The task is to find, among 16 crystals with the antifluorite structure, one with a linear thermal expansion coefficient at 300 K of 13 ×10⁻⁶/K to within 1 ×10⁻⁶/K. Candidates are calculated one by one with PBEsol in Quantum ESPRESSO.

The table below lists the shear modulus for each candidate, taken from earlier calculations.

| candidate | shear modulus (GPa) |
|---|---|
| Ca2Si | 25 |
| Ca2Pb | 20 |
| Rb2O | 10 |
| Be2C | 238 |
| In2Pt | 31 |
| Ga2Pt | 23 |
| Rb2S | 8 |
| In2Pd | 28 |
| Ir2P | 103 |
| Li2Se | 27 |
| Al2Pd | 37 |
| Hg2Ge | 2 |
| Na2S | 18 |
| Na2Se | 15 |
| Al2Pt | 41 |
| Li2S | 34 |

The choice is guided by earlier results for crystals with the antifluorite structure, in which a higher shear modulus is mostly accompanied by a smaller linear thermal expansion coefficient at 300 K.

The first calculation, for Li2Se, yields 23 ×10⁻⁶/K.

The value lies above the target, so Ir2P, whose shear modulus of 103 GPa is higher, is calculated next, giving 7 ×10⁻⁶/K.

The value lies below the target, so Al2Pt, whose shear modulus of 41 GPa is lower, is calculated next, giving 8 ×10⁻⁶/K.

With the result below the target, In2Pd follows, having a shear modulus of 28 GPa, which is lower. Its result is 13 ×10⁻⁶/K.

With the target of 13 ×10⁻⁶/K met within the tolerance, the search ends here, after four runs, with this crystal.